The aim is to find the pressure at which TaNbO4 (Cmmm) has a lattice parameter b of 6.9032 Å (within 0.0040 Å), using PBEsol calculations carried out with VASP. At 0, 2.5, 5 and 10 GPa, and at no other setting, runs could be performed.

The search begins at 0 GPa, where the result is 6.9794 Å. So far the result is too high, and pressure usually shortens the lattice parameters. The search therefore moves to 5 GPa, where the value is 6.9408 Å. Joining the last two runs by a straight line gives an estimate of about 9.9 GPa, and the closest setting that can be used, 10 GPa, gives 6.9054 Å. That is close enough to 6.9032 Å, and the search concludes after three runs.